For VCu3S4 (P-43m) we set out to find the strain along [001] under uniaxial stress at which its band gap reaches 2.152 eV, within 0.005 eV, by calculation with G0W0@PBEsol in VASP 6.6.1. The structures used here were relaxed beforehand with PBEsol. The set of settings we were able to run comprises 0, +1.2, +2.4 and +3.6 % and nothing else.

Our starting point was 0 %, where the calculation gave 2.201 eV. After the first run, made at an extreme of the range, came out too high, the direction of the search was fixed, and the following run at +2.4 % produced 2.116 eV.

A straight line through the last two runs reaches the target at about +1.4 %. The nearest available setting is +1.2 %, and the run there gave 2.154 eV. Since this is within the tolerance, the search was complete.